Using PET-OMat-S+D3(BJ) in UPET, I calculate the substitution energy of 14 point defects in crystals that contain zinc one by one until one comes to -2.42 eV, within 0.20 eV. For each candidate, the change in volume per atom is known from earlier work, and I collect the values in the following table.

| candidate | crystal structure | defect | change in volume (%) |
|---|---|---|---|
| ZnHgS2 | P3m1 | Al-doped, cell of 36 atoms | -2.04 |
| MgZnGeO4 | Imma | Cu-doped, cell of 28 atoms | -0.34 |
| ZnCdHgS3 | C2 | Ga-doped, cell of 24 atoms | -0.02 |
| ZnCdSeS | Pmm2 | Cl-doped, cell of 32 atoms | 1.40 |
| MgZnSe2 | P3m1 | Cl-doped, cell of 36 atoms | 0.62 |
| MgZn2O3 | Cm | Al-doped, cell of 36 atoms | -0.54 |
| LiZnP | half-Heusler | Mg-doped, cell of 48 atoms | 1.03 |
| ZnS | P6_3mc | Pb-doped, cell of 32 atoms | 3.78 |
| MgZnO2 | P2 | In-doped, cell of 32 atoms | 3.87 |
| Mg2Zn2HgSe5 | I-4m2 | I-doped, cell of 50 atoms | 1.34 |
| ZnSnO3 | R32 | In-doped, cell of 40 atoms | 0.47 |
| ZnGeO3 | R-3 | Ag-doped, cell of 40 atoms | 1.91 |
| MgZn4O5 | I4/mmm | Sn-doped, cell of 50 atoms | 2.61 |
| Mg5Zn2O7 | C2/m | In-doped, cell of 42 atoms | 2.72 |

For point defects in crystals that contain zinc, a larger change in volume per atom has mostly gone with a higher substitution energy in earlier results, and this guides my choice.

My first calculation is for Sn-doped MgZn4O5, which gives 1.91 eV. The result is above the target. I therefore choose Al-doped ZnHgS2, with a smaller change in volume per atom of -2.04 %, and get -2.34 eV. That fits -2.42 eV within the tolerance, and the search ends after two runs.